Searching crystals of space group I4/m for a wanted volume per atom

Using SevenNet-0 in SevenNet, we calculate the volume per atom of 9 crystals of space group I4/m one at a time until one comes to 14.146 Å³, within 0.300 Å³.

The mean atomic mass needs no new calculation. The values for all candidates are these:

| candidate | mean atomic mass (u) |
|---|---|
| Zr9Pd11 | 99.58 |
| Zr4HfSe10 | 88.87 |
| Mg2ZrHfO6 | 41.43 |
| ZrSnPb2O6 | 72.03 |
| Zr4HfS10 | 57.60 |
| Pt4Ir | 194.51 |
| Sr2HfPbO6 | 65.69 |
| Sr2TiSnO6 | 43.78 |
| Zr4HfO10 | 46.89 |

Earlier results for crystals of space group I4/m show that those with a higher mean atomic mass mostly have a larger volume per atom, and we use this to guide the choice.

For the first candidate, Zr4HfO10, the calculation gives 11.277 Å³.

To bring the result up, we choose ZrSnPb2O6, whose mean atomic mass is higher at 72.03 u. The calculation gives 14.294 Å³.

The value agrees with the target within the tolerance, and the search is complete after two runs.